### Finding the pressure that gives Y2GaInSe6 (P-6m2) a chosen lattice parameter c

The task is to find the pressure at which Y2GaInSe6 (P-6m2) has a lattice parameter c of 15.4988 Å, to within 0.0200 Å. The calculations use PBEsol in GPAW 26.7.0. Only the following settings are available for runs: 0, 2, 4 and 6 GPa.

The run at 2 GPa comes first and gives 15.7907 Å.

Our current result is too high. We know that pressure usually shortens the lattice parameters, and this tells us to move to 4 GPa. There the value is 15.6354 Å.

A straight line through the last two runs reaches the target at about 5.8 GPa. The nearest available setting is 6 GPa, which gives 15.4986 Å.

The value falls within the tolerance, so no further runs are needed. In all, the search took three runs.